Using Quantum ESPRESSO 7.5 with PBE+D3(BJ), we search for the pressure giving ZnSnO2 (P4mm) a mean nearest-neighbour distance of 2.0621 Å, within 0.0008 Å. Only the settings 0, 2, 4 and 6 GPa are available for runs.

We start at 0 GPa and obtain 2.0733 Å. It is known that pressure usually brings the atoms closer together. As the current value is too high, the search moves to 2 GPa and obtains 2.0673 Å. Drawing a straight line through the last two points puts the target near 3.7 GPa. We run the closest available setting, 4 GPa, and get 2.0622 Å. This lies within the tolerance of the target, so the search ends after three runs.